We run the unnamed code with PBE at several values of the pressure until the minimum direct gap of GaN (P4_2/mnm) lies within 0.01 eV of 1.66 eV. The setup permits runs at -2, -1, 0, 0.3, 0.7, 1.5, 3 and 5 GPa. No intermediate or further settings enter the calculation.

We begin with a run at 0 GPa. It gives 1.74 eV. Too high. A single run gives no direction, so we add a run at 3 GPa, which yields 1.84 eV. A linear estimate from the last two runs places the target near −2.40 GPa. We run at −2 GPa, the closest setting available, and obtain 1.66 eV. This lies within the tolerance, and the search ends after three runs.